## Finding the biaxial strain in the (010) plane for a target volume per atom in Cr3Ru3P2 (Pm)

This search concerns Cr3Ru3P2 (Pm) and its volume per atom. The target is 12.90 Å³, with a tolerance of 0.02 Å³. The setting to vary is the biaxial strain in the (010) plane, and the runs use PET-MAD-S 1.6 in UPET. We can run calculations at the following settings only: -1, 0, +1 and +2 %.

The search starts at 0 %. The result is 12.62 Å³. The last value was too low. It is known that stretching a crystal usually gives it more volume. We therefore try +1 %. With this setting the result is 12.76 Å³.

Drawing a straight line through the last two results gives about +2.0 % for the target. The nearest setting available is +2 %. It yields 12.90 Å³. This is within the tolerance of the target. The search stops here.